## Crystals of space group Cm screened for a given Debye temperature

The question was which of 15 crystals of space group Cm would give a Debye temperature of 273.95 K, with a tolerance of 20.00 K. Candidates were calculated one after the other with PET-MAD-S 1.6 in UPET. The table below gives the mean nearest-neighbour distance for each candidate, taken from calculations made earlier.

```
candidate        mean nearest-neighbour distance (Å)
Mg2Zn2HF7                                     1.9045
Si3Ge4Pb                                      2.4433
TaNb5P6                                       2.5386
TaVCN                                         2.1285
Ir3Te2Se4                                     2.5185
Cd2Cu4Si2Te3Se5                               2.4477
BaMgBr2F2                                     2.3245
Al5Sb2As3                                     2.5095
Al2GaIn2N5                                    1.9536
Rb2Na2Se3S3                                   2.6076
Zr3Hf3CN5                                     2.2678
CsK3Se6                                       2.7894
VGaSb4Se10                                    2.4747
Ta2NbWO6                                      2.0738
AlGa2Au3Te6                                   2.6421
```

Previous results for crystals of space group Cm pointed to a lower Debye temperature in those with a larger mean nearest-neighbour distance, and this served as the guide for the search.

The search began with TaVCN. Its Debye temperature was calculated as 643.72 K. That was too high, so a crystal with a larger mean nearest-neighbour distance came next: AlGa2Au3Te6, whose mean nearest-neighbour distance was 2.6421 Å. It gave 156.60 K. A straight line through the last two results put the target at a mean nearest-neighbour distance of about 2.5184 Å. Of the candidates left, Ir3Te2Se4 came nearest, at 2.5185 Å, and it gave 267.53 K. That result matched 273.95 K within the tolerance, so the search stopped after three runs.